Using PET-OMat-S in UPET 0.3.1, we search for the biaxial strain in the (11-20) plane at which the volume per atom of TiAl (WC type) equals 16.799 Å³ within 0.030 Å³. At present, runs can be done only at -1.6, -0.8, 0, +0.8 and +1.6 %.

At 0 %, the first run gives 16.608 Å³. So far the result is too low, and stretching a crystal usually gives it more volume. The search therefore moves to +1.6 %, giving 16.881 Å³. A straight line through the last two runs reaches the target at about +1.12 %. The nearest available setting, +0.8 %, gives 16.746 Å³. No setting meets the target. +0.8 % and +1.6 % are neighbours and bracket 16.799 Å³, yet both miss the tolerance. Closest: +0.8 %, at 16.746 Å³. Linear interpolation places the target near +1.11 %.